In this example, runs with PBE in GPAW are made at different settings of strain along [100] under uniaxial stress until the volume per atom of Zn3P2 (P4_2/nmc) lies within 0.01 Å³ of 18.71 Å³. Only the settings -0.8, 0, +0.8 and +1.6 % can be computed.

A first calculation at 0 % gives 18.78 Å³.
The current value is too high, and stretching a crystal usually gives it more volume. Accordingly, -0.8 % is chosen next. It gives 18.71 Å³.
This is within the tolerance, so the search ends.